## Ti2FeRuO6 (R3): setting the volume per atom through the choice of pressure

Which pressure brings the volume per atom of Ti2FeRuO6 (R3) to 9.577 Å³, within 0.009 Å³? Calculations with PET-OMAD-S in UPET can answer this. Runs are possible at 0, 1.5, 3 and 4.5 GPa and at no other settings.

At 4.5 GPa, the calculation gives 9.411 Å³.

Because pressure lowers the volume per atom, and the current value is too low, the appropriate next step is 3 GPa. The run there gives 9.467 Å³.

Drawing a straight line through the two most recent points puts the target near 0.1 GPa, so the next run is at 0 GPa, the closest setting available, and it yields 9.582 Å³.

This lies within the tolerance, so the search ends here.